A lattice parameter c of 8.563 Å, within 0.010 Å, is targeted for In3AsP2 (P4mm) by varying the share of In replaced by Ga. All runs were made in VASP 6.6.1 with PBE. Only a fixed set of settings can be used for the runs, namely 0, 33.3, 66.7 and 100 %.

At 0 %, a value of 8.596 Å is obtained. The first run was made at an extreme of the available settings, and its result was too high. Only settings on one side therefore remain, so 66.7 % was tried next. This gave 8.316 Å.

Since the target falls between the values obtained at 0 % and 66.7 %, a run at 33.3 % was made, giving 8.559 Å. The result is close enough to the target of 8.563 Å, and three runs were needed in total.

For reference, the complete set of runs is given below, in the order in which they were performed.

| share replaced (%) | c (Å) |
|---|---|
| 0 | 8.596 |
| 66.7 | 8.316 |
| 33.3 | 8.559 |